Search over biaxial strain in the (0001) plane for a target volume per atom of Si3Ge3N8 (R3)

The volume per atom of Si3Ge3N8 (R3) was to be brought to 9.7 Å³, within 0.1 Å³, by choice of the biaxial strain in the (0001) plane. The runs used PBEsol in VASP. No runs were possible between or beyond the listed settings, which were -4.5, -3, -1.5 and 0 %.

The search began at 0 %, which gave 10.4 Å³.
The value so far was too high. Since stretching a crystal usually gives it more volume, the next run used -1.5 %, which gave 10.2 Å³.
From the last two runs, a linear estimate pointed to about -5.2 %. At -4.5 %, the nearest setting available, the result was 9.7 Å³.
This was within the tolerance, and the search ended after three runs.